Finding the biaxial strain in the (0001) plane that gives Hf (hcp) its wanted Fermi velocity

Calculations with PBEsol in the unnamed plane-wave code tell us at which biaxial strain in the (0001) plane the Fermi velocity of Hf (hcp) equals 4.02 ×10⁵ m/s within 0.02 ×10⁵ m/s. Only the settings -2, -1, 0, +1 and +2 % are available for a run, and the search stays within them.

A first run at 0 % returns 3.94 ×10⁵ m/s. We need a second point, because the value is too low and one run does not show the way. At −2 % we get 3.75 ×10⁵ m/s. A straight line through the last two runs reaches the target at about +0.8 %. The nearest available setting is +1 %, and it gives 4.02 ×10⁵ m/s. With this value inside the tolerance, no further run is needed.